Screening crystals with the cubic Laves structure that contain magnesium by their density

We have 14 crystals with the cubic Laves structure that contain magnesium. We want one with a density of 3.78 g/cm³, give or take 0.20 g/cm³. Each candidate is calculated separately with PBEsol in VASP. Here are the candidates with their mean atomic mass. These values are known in advance.

```
candidate  mean atomic mass (u)
MgAl2                        26
LaMg2                        63
Mg2Hf                        76
MgAg2                        80
GdMg2                        69
MgRu2                        75
Li2Mg                        13
MgAu2                       139
YMg2                         46
Mg2Zr                        47
MgZn2                        52
LuMg2                        75
CeMg2                        63
MgCu2                        50
```

For crystals with the cubic Laves structure that contain magnesium, a higher mean atomic mass mostly goes with a higher density. Earlier results show this. It helps us pick the next candidate.

1. Let us begin with MgAl2. Its density is 2.34 g/cm³.
2. The value lies below the target. The next candidate should have a higher mean atomic mass. YMg2 has 46 u, and it gives 3.01 g/cm³.
3. A straight line through the last two results puts the target at a mean atomic mass of about 69 u. Of the remaining candidates, GdMg2 comes nearest (69 u), and it gives 4.45 g/cm³.
4. The value lies above the target. The next candidate should have a lower mean atomic mass. LaMg2 has 63 u, and it gives 3.81 g/cm³.

This crystal fits. The search is over.